**Searching films that contain arsenic for a target minimum direct gap**

The aim is to find, among 10 films that contain arsenic, one whose minimum direct gap comes to 0.857 eV, within 0.070 eV. I ran PBEsol in GPAW for one candidate at a time. From earlier calculations I already have the mean nearest-neighbour distance of every candidate. They are listed here:

```
candidate	crystal structure	film	mean nearest-neighbour distance (Å)
NaZnAs(100)	P4/nmm	10.3 Å	2.663
Ga4InAs5(100)	I-4	18.2 Å	2.498
Ca3In2As4(001)	Pnnm	8.7 Å	2.727
KSnAs(10-10)	P6_3mc	7.1 Å	2.843
ZnSiAs2(110)	I-42d	4.0 Å	2.316
Na3AsS4(001)	I-43m	7.0 Å	2.424
Al2AsP(11-20)	P3m1	3.9 Å	2.332
CaYAsS(110)	P4/mmm	11.4 Å	2.816
Ga3AlAs4(11-20)	P3m1	6.0 Å	2.444
B3BiSbAs(11-20)	P3m1	7.3 Å	2.145
```

I chose candidates using a trend from earlier results for films that contain arsenic. Within this group, a larger mean nearest-neighbour distance is mostly accompanied by a smaller minimum direct gap.

I started with CaYAsS(110), whose minimum direct gap came out as 0.264 eV. That is too low, so I moved to a crystal with a smaller mean nearest-neighbour distance: NaZnAs(100), at 2.663 Å. It gave 0.182 eV. NaZnAs(100) did not follow the rule of thumb: its result moved away from the target. So the mean nearest-neighbour distance is only part of the picture, and the search continued. To bring the value up, I turned to a crystal with a smaller mean nearest-neighbour distance. That was Ga3AlAs4(11-20), at 2.444 Å, which gave 0.845 eV. Since this result is within the tolerance, I stopped here. This is the crystal the search was for.